The in-plane stress of Rb4PdPtC4 (P-3m1) is to reach -1.2 GPa within 0.2 GPa. The biaxial strain in the (0001) plane needed is found by calculations with PET-MAD-S 1.6 in UPET. Runs are possible only at -3, -1.5, +1.5 and +3 %.

At +3 % the value is 1.6 GPa. It is known that more stretching needs more tensile stress. With the value too high, this favours -1.5 %, which gives -1.1 GPa. The search is complete after two runs, as this result lies within tolerance.